A series of PBEsol calculations in SIESTA 5.4.2 was undertaken to establish the pressure at which the density of CaF2 (fluorite) lies within 0.010 g/cm³ of 3.379 g/cm³. The available settings are limited to 0, 2, 4 and 8 GPa, and calculations at intermediate values are not possible.

The initial run was made at 0 GPa and produced 3.230 g/cm³. Because pressure raises the density, a value that is too low indicates which side of the range to pursue. The run at 2 GPa was chosen on that basis and yields 3.302 g/cm³. On a straight-line estimate through the last two results, the target lies at about 4.1 GPa. The next run was therefore made at 4 GPa, the nearest possible setting, and gave 3.373 g/cm³. The result is within the tolerance, so no further runs are required.